## Searching among crystals of space group R-3m for a given minimum direct gap

The search concerns 10 crystals of space group R-3m. The aim is to find one with a minimum direct gap of 5.17 eV ± 0.20 eV, calculating the candidates one at a time with G0W0@r2SCAN in VASP. Relaxation of the structures was done separately, with r2SCAN, before the present calculations.

For all candidates, the mean atomic mass is known in advance. The values are as follows.

| candidate | mean atomic mass (u) |
|---|---|
| ZnCN2 | 26.35 |
| MgO | 20.15 |
| YSc2In2N5 | 47.85 |
| MgCN2 | 16.08 |
| BaCN2 | 44.34 |
| Sc2AlIn2N5 | 41.66 |
| KN3 | 20.28 |
| BaTiF6 | 37.40 |
| Zr3HfO8 | 48.35 |
| HfTi3O8 | 37.51 |

Previous results for crystals of space group R-3m relate the two properties. Those with a higher mean atomic mass mostly have a smaller minimum direct gap, and this directs the choice.

1. The calculation for BaTiF6, the first candidate, yields 8.67 eV.
2. This is too high, so a crystal with a higher mean atomic mass is next: Zr3HfO8, with 48.35 u. It gives 5.22 eV.

This crystal is the one sought, and the search ends.